The search covers 14 crystals of space group P3m1 and seeks a maximum zone-centre phonon frequency without LO shift of 890.40 cm⁻¹, within 20.00 cm⁻¹. Each step is one PBE calculation in GPAW. From earlier calculations, the candidates have the following bulk moduli:

| candidate | bulk modulus (GPa) |
|---|---|
| Si4SnC5 | 188.37 |
| Zn2TeSe | 49.12 |
| ZnCd2SeS2 | 53.73 |
| Li3LaAsP | 54.51 |
| Si3GeSn2 | 59.84 |
| CdHgS2 | 52.22 |
| LiGaS2 | 38.05 |
| InBSbP | 70.55 |
| AlIn2AsP2 | 61.48 |
| YAlO3 | 74.79 |
| ScAlGaN3 | 223.13 |
| Mg2ZnCdO4 | 108.62 |
| YScGaN3 | 185.06 |
| SrAlCdSi2 | 50.98 |

Since earlier results for crystals of space group P3m1 mostly pair a higher bulk modulus with a higher maximum zone-centre phonon frequency without LO shift, the search is guided by the bulk modulus.

1. The first candidate is AlIn2AsP2. Its maximum zone-centre phonon frequency without LO shift comes out as 411.45 cm⁻¹.
2. The value falls short of the target, so the choice moves to a higher bulk modulus. Si4SnC5 (188.37 GPa) gives 902.70 cm⁻¹.

This matches the target of 890.40 cm⁻¹, so this crystal is the one sought. The search ends after two runs.